Biaxial strain in the (001) plane required for a target strain normal to the plane in Ta2VSi6 (C222)

The aim is the biaxial strain in the (001) plane at which Ta2VSi6 (C222) has a strain normal to the plane of -2.3 %, within 0.3 %. Runs with SevenNet-l3i5 in SevenNet are used to find it. Runs are available only at -3, -1.5, +1.5 and +3 %.

Starting at +1.5 % gives a value of -1.2 %. It is known that a crystal that is stretched in a plane usually gets thinner across it. The value so far being too high, +3 % was chosen next and gave -2.2 %. The target of -2.3 % is met within the tolerance, and the search is complete.